Screening films with (111) faces by electron affinity

Here the task is to find, among 11 films with (111) faces, a crystal with an electron affinity of 1.74 eV, within 0.10 eV. The electron affinity is calculated in GPAW with HSE06@PBE, candidate by candidate. The geometries come from an earlier relaxation with PBEsol. From earlier calculations, the band gaps of the candidates are as follows.

| candidate | crystal structure | film | band gap (eV) |
|---|---|---|---|
| Na4Ag2S3(111) | – | 11 Å, Ag at the surface | 1.813 |
| Na3AgO2(111) | – | 13 Å, Ag at the surface | 1.530 |
| Cs2SnBr6(111) | Fm-3m | 18.7 Å | 2.528 |
| C(111) | diamond | 8.2 Å, H-capped | 3.571 |
| KNa3O2(111) | – | 13 Å, K at the surface | 1.812 |
| Si(111) | diamond | 9.4 Å, H-capped | 1.752 |
| Cs2ZrI6(111) | Fm-3m | 20.0 Å | 3.010 |
| Rb2Se(111) | antifluorite | 4.6 Å | 2.432 |
| SnF2(111) | fluorite | 13.4 Å | 4.556 |
| Na2S(111) | – | 11 Å, Na at the surface | 3.367 |
| SrF2(111) | fluorite | 16.6 Å | 8.502 |

Since earlier results for films with (111) faces mostly pair a larger band gap with a smaller electron affinity, the candidates are chosen accordingly.

1. Cs2SnBr6(111) is taken first, with a result of 4.54 eV.
2. Since the value is too high, SnF2(111) is chosen next for its larger band gap of 4.556 eV. It yields 1.73 eV.

This crystal meets the target, and the search ends after two runs.